### Going through films with (100) faces to match a work function

Let's search 13 films with (100) faces for one whose work function comes to 5.372 eV, within 0.100 eV, calculating one candidate at a time with LDA in the unnamed code.

We can write down the mean nearest-neighbour distance for each candidate, since earlier calculations already give it:

<table>
<tr><th>candidate</th><th>crystal structure</th><th>film</th><th>mean nearest-neighbour distance (Å)</th></tr>
<tr><td>TiW(100)</td><td>Cmmm</td><td>7.8 Å</td><td>2.59</td></tr>
<tr><td>La3Sn7(100)</td><td>Cmmm</td><td>9.1 Å</td><td>3.10</td></tr>
<tr><td>HfAl3(100)</td><td>I4/mmm</td><td>9.8 Å</td><td>2.78</td></tr>
<tr><td>Co3Pd2PtO6(100)</td><td>–</td><td>13 Å, O at the surface</td><td>1.84</td></tr>
<tr><td>YIr2Si2(100)</td><td>I4/mmm</td><td>8.0 Å</td><td>2.47</td></tr>
<tr><td>CuRhF8(100)</td><td>Imm2</td><td>9.3 Å</td><td>1.79</td></tr>
<tr><td>MnO2(100)</td><td>–</td><td>9 Å, O at the surface</td><td>1.81</td></tr>
<tr><td>GaIn3Te4(100)</td><td>I-42m</td><td>16.4 Å</td><td>2.83</td></tr>
<tr><td>Mn2SeO3(100)</td><td>–</td><td>9 Å, Se at the surface</td><td>1.93</td></tr>
<tr><td>Si2Ge3C(100)</td><td>Imm2</td><td>5.5 Å</td><td>2.04</td></tr>
<tr><td>Ta5Nb2W7(100)</td><td>–</td><td>11 Å, Nb at the surface</td><td>2.68</td></tr>
<tr><td>TiIrO4(100)</td><td>–</td><td>10 Å, O at the surface</td><td>1.90</td></tr>
<tr><td>TiCoNiSi6(100)</td><td>I4mm</td><td>5.4 Å</td><td>2.31</td></tr>
</table>

So for films with (100) faces, earlier results say the mean nearest-neighbour distance and the work function mostly move in opposite directions. A larger mean nearest-neighbour distance tends to mean a smaller work function, and we pick on that basis.

The first candidate is GaIn3Te4(100), and it gives 4.733 eV.

This undershoots. The search turns to TiW(100), whose mean nearest-neighbour distance is smaller at 2.59 Å. The result is 4.029 eV.

So TiW(100) is a step the wrong way, which tells us there's more to this than the mean nearest-neighbour distance. Because the result lies below the target, the choice falls on a crystal with a smaller mean nearest-neighbour distance, namely Si2Ge3C(100) (2.04 Å). The calculated value is 5.115 eV.

Drawing a straight line through these two points, the target falls near a mean nearest-neighbour distance of 1.91 Å. Closest among the remaining crystals is TiIrO4(100) (1.90 Å), which gives 6.162 eV.

From a straight line through the last two results, we'd want a mean nearest-neighbour distance around 2.01 Å. That points to Mn2SeO3(100) (1.93 Å), with a result of 5.399 eV.

So the search is over, since this crystal is the one being looked for.